The task is to find, among 15 crystals that contain zinc, one with an effective hole mass within 0.05 mₑ of 1.33 mₑ. Each candidate requires a separate r2SCAN calculation in VASP.

Values of band gap for the candidates, from earlier calculations:

```
candidate          band gap (eV)
Zn4CdS5 (P3m1)               1.9
Ba2ZnB2O6 (R-3m)             4.5
Zn8TeSe3S4 (P3m1)            0.8
Mg5ZnS6 (Cmmm)               1.9
Zn4Si3GeN8 (P-4)             3.4
HfZnN2 (R-3m)                2.0
Zn5Te4Se (Cm)                1.6
ZnAg2GeTe4 (I-4)             0.4
ZnCdHgTe3 (Cm)               0.7
Ti2ZnGeO6 (R3)               1.6
ZnHg2PbTe4 (R3m)             0.5
Mg4ZnO5 (C2/m)               4.4
KZn4As3 (P4/mmm)             0.4
ZnCdSe2 (P-4m2)              1.3
ZnCdCu4Sn2S8 (C2)            0.4
```

Rule from earlier results, limited to crystals that contain zinc: a larger band gap mostly goes with a larger effective hole mass. This rule guides the choice. Zn5Te4Se is calculated first. Its effective hole mass is 0.25 mₑ. The result falls short of the target. The next candidate has a larger band gap: Zn4Si3GeN8 (3.4 eV), giving 1.31 mₑ. With this result the crystal matches the target of 1.33 mₑ within the tolerance, and the search stops.